Among 10 sheets that contain tungsten, the one with an ionisation energy of 5.013 eV is to be found, to within 0.050 eV. The candidates are calculated one at a time in PySCF with LDA. A different method, r2SCAN+D3(BJ), had been used to relax the crystal structures before these calculations were made. Earlier calculations have provided the band gap of all candidates. They are collected in the following table.

```
candidate          form  band gap (eV)
WMoS4      single layer           1.68
WS2            4 layers           1.15
WMoSe3S        2 layers           1.15
W2MoS6     single layer           1.71
WSeS           4 layers           0.94
WS3            2 layers           1.16
WTeSe          2 layers           0.80
WMoSe4     single layer           1.51
W2SeS3     single layer           1.82
WMoTe2S2       3 layers           1.02
```

The choice of candidates can be guided by earlier results for sheets that contain tungsten. In those, the ionisation energy was mostly higher when the band gap was larger.

The search is started with WTeSe. Its ionisation energy comes out as 4.277 eV. A larger band gap should bring the value up, so WS3 is chosen, with 1.16 eV. Its result is 5.741 eV. The value is too high. The next candidate is therefore WSeS, whose band gap of 0.94 eV is smaller, and 4.474 eV is found for it. By a linear estimate through the last two points, a band gap of about 1.03 eV would be needed. Of the candidates not yet calculated, WMoTe2S2 comes nearest, at 1.02 eV, and its result is 4.989 eV. Since the result is close enough to the target, 5.013 eV, this crystal is taken as the answer.